At what biaxial strain in the (001) plane does the volume per atom of Fe2CoPd (P4/mmm) come to 12.11 Å³, within a tolerance of 0.01 Å³? This is settled by calculations at the PBEsol level in GPAW. Calculations are, however, available only at -1.5, -1, -0.5 and 0 %, so the answer must be drawn from these settings alone.

A first calculation at 0 % produces 12.21 Å³. It is known that stretching a crystal usually gives it more volume. As the result obtained so far is too high, the search moves accordingly to −0.5 %, where the value is 12.16 Å³. Drawing a straight line through the two most recent results, one expects the target at roughly −1.00 %. At −1 %, the nearest available setting, the value is 12.12 Å³. The result lies within the tolerance, so no further runs are needed.